## Protocol: finding a chosen substitution energy within a set of germanium-doped crystals

Out of 10 germanium-doped crystals we seek one whose substitution energy is 1.273 eV to within 0.040 eV, computing the substitution energy for one candidate at a time with PBE in the unnamed code. For each candidate, the table lists the change in volume per atom obtained in earlier calculations.

| candidate | crystal structure | defect | change in volume (%) |
|---|---|---|---|
| InTlP2 | Cm | Ge-doped, −2% biaxial strain in the (11-20) plane, cell of 36 atoms | -0.2 |
| Ga2TeS2 | I4_1md | Ge-doped, cell of 30 atoms | 0.6 |
| GaInO3 | C2/m | Ge-doped, cell of 30 atoms | 1.5 |
| LiRh2Si2 | P4/mbm | Ge-doped, cell of 30 atoms | 0.8 |
| CoNi3Si4 | R3 | Ge-doped, cell of 32 atoms | 0.9 |
| AlIn4Sb3N2 | R3m | Ge-doped, cell of 30 atoms | -1.9 |
| In3SbAs2 | Pm | Ge-doped, cell of 24 atoms | -1.7 |
| AlGa3In2As6 | P3m1 | Ge-doped, cell of 48 atoms | 0.5 |
| Ga2InP3 | Cm | Ge-doped, −3.6% biaxial strain in the (11-20) plane, cell of 24 atoms | 0.8 |
| InAg3 | Cu3Au type | Ge-doped, cell of 32 atoms | -0.3 |

For germanium-doped crystals, earlier results suggest that the change in volume per atom and the substitution energy mostly rise together. Candidates with a larger change in volume per atom are therefore expected to have a higher substitution energy. We start with Ge-doped In3SbAs2. Its substitution energy comes out as 0.686 eV. Since the value is too low, the next crystal should have a larger change in volume per atom. The choice is Ge-doped InAg3, at -0.3 %, and it yields 0.542 eV. Ge-doped InAg3 takes the value further from the target, not closer, which shows that the change in volume per atom is only part of the picture. The search carries on. Because the last result falls short of the target, Ge-doped GaInO3 is taken next for its larger change in volume per atom of 1.5 %. Its result is 1.264 eV. This crystal is the one that was looked for, so the search ends here.